The search covers 10 crystals that contain aluminium, with an effective electron mass of 0.196 mₑ, within 0.010 mₑ, as the aim. One candidate at a time is calculated with SCAN in VASP 6.6.1. The calculations start from structures relaxed earlier with r2SCAN.

For each candidate the band gap is known from earlier calculations and appears in the following table.

```
candidate      structure  band gap (eV)
Al2In4SbAs5           Cm            0.4
LaAl2BiO6          I-42m            2.8
Al3Ga3SbAs3P2         Cm            0.9
AlGa2InO6             Cm            2.6
Y2Sc4AlGaN8           P1            1.0
Y2Sc2AlN5           C2/m            0.7
HfAl2MoO8             Cm            1.8
AlGa5In2As8           Cm            0.3
AlGa2Sb2P           P3m1            0.4
AlIn7P8            P-42m            1.3
```

Since earlier results for crystals that contain aluminium mostly pair a larger band gap with a larger effective electron mass, the search is steered accordingly.

1. The search starts with Y2Sc4AlGaN8, which gives 0.330 mₑ.
2. Since the result lies above the target, the next candidate should have a smaller band gap. The choice is Al3Ga3SbAs3P2 (0.9 eV), giving 0.197 mₑ.

The result meets the target of 0.196 mₑ within the tolerance, so this is the crystal sought.